The question taken up next concerns ZrTiTa2Si4 (Pmmm): which pressure gives it a density of 8.106 g/cm³, to within 0.020 g/cm³? It is settled by calculations with PET-OMat-S in UPET. Calculations are available at 0, 1.5, 3, 4.5 and 6 GPa and at no other settings.

At 0 GPa, the starting point, the result is 7.880 g/cm³.

It is known that pressure raises the density. Given a value that is too low, the search turns to 1.5 GPa, where the result is 7.960 g/cm³.

The linear estimate from the last two runs is about 4.2 GPa, and the nearest available setting, 4.5 GPa, yields 8.117 g/cm³.

With this result inside the tolerance, the search stops here, having taken three runs.

In the table below, the runs are listed once more, in the order in which they were performed.

| pressure (GPa) | density (g/cm³) |
|---|---|
| 0 | 7.880 |
| 1.5 | 7.960 |
| 4.5 | 8.117 |